The target is an in-plane stress of -1.60 GPa for Ti3SiC2 (P6_3/mmc), within 0.40 GPa. The setting to vary is the biaxial strain in the (0001) plane. Each run uses CHGNet 0.3.0 in the chgnet package. The choice of setting is limited to -1.6, -0.8, +0.8 and +1.6 %.

We begin at -1.6 % and get -3.66 GPa. So far the value is too low. Since more stretching needs more tensile stress, we move to +0.8 %. The result is 2.17 GPa. Draw a straight line through the last two results. It meets the target near -0.75 %. So the next run is at -0.8 %, which gives -1.70 GPa. The value lies within the tolerance, so we stop.